### Search for the biaxial strain in the (001) plane at which TaWCN (Pm) reaches a given density

For TaWCN (Pm), the biaxial strain in the (001) plane is varied until the density comes to 14.173 g/cm³ within 0.040 g/cm³. Runs use SevenNet 0.13.0 with SevenNet-0. Runs are possible only at 0, +1.5, +3 and +4.5 %.

A first run at 0 % yields 14.777 g/cm³. It is known that stretching a crystal usually lowers its density. As the value so far is too high, +1.5 % is chosen next and yields 14.485 g/cm³. The last two runs give a linear estimate of about +3.1 %, so the next run is at +3 %, the nearest available setting. It gives 14.170 g/cm³. This is within the tolerance, so the search ends.